## Finding the strain along [110] under uniaxial stress that gives ZrTiO4 (I-4m2) the wanted maximum zone-centre phonon frequency without LO shift

The aim is to locate the strain along [110] under uniaxial stress for which ZrTiO4 (I-4m2) has a maximum zone-centre phonon frequency without LO shift of 945.17 cm⁻¹, accurate to 0.70 cm⁻¹, and LAMMPS calculations at the rigid-ion Morse level serve this purpose. In practice this question can only be addressed at -0.5, 0, +0.5 and +1 %, since these are the only settings at which runs are possible.

A calculation at 0 % provides the starting value of 939.06 cm⁻¹.

The first value undershoots, and to learn which way to proceed a run at -0.5 % is added, which gives 945.06 cm⁻¹. This lies within the tolerance, and the search ended there.